To find a formation energy of -0.840 eV/atom, within 0.100 eV/atom, among 10 crystals that contain zirconium, we calculate the formation energy of single candidates in turn, with PBEsol in CP2K.

The mean nearest-neighbour distance of each candidate is known from earlier calculations and is listed below.

| candidate | mean nearest-neighbour distance (Å) |
|---|---|
| ZrHfMo2N4 (P4/mmm) | 2.1918 |
| ZrNbPb2O6 (Fm-3m) | 2.2055 |
| ZrCo6Si3Ge3 (P-6m2) | 2.3843 |
| ZrTaVSi6 (P2) | 2.5460 |
| ZrMoN2 (R-3m) | 2.2117 |
| ZrTiRe4 (P6_3mc) | 2.6982 |
| Lu4ZrSe4O4 (C2/m) | 2.3424 |
| KLaZr2O6 (Pmm2) | 2.1833 |
| Zr3VRuMoSi3 (Pm) | 2.5832 |
| ZrHfO4 (P-4m2) | 2.0631 |

We let earlier results for crystals that contain zirconium guide the choice. In those, a larger mean nearest-neighbour distance mostly came with a higher formation energy.

We begin with ZrTiRe4, for which the calculation gives -0.261 eV/atom. Since we are above the target, we choose a crystal with a smaller mean nearest-neighbour distance. Zr3VRuMoSi3, at 2.5832 Å, gives -0.779 eV/atom. This value is within the tolerance, so this crystal is the one we wanted.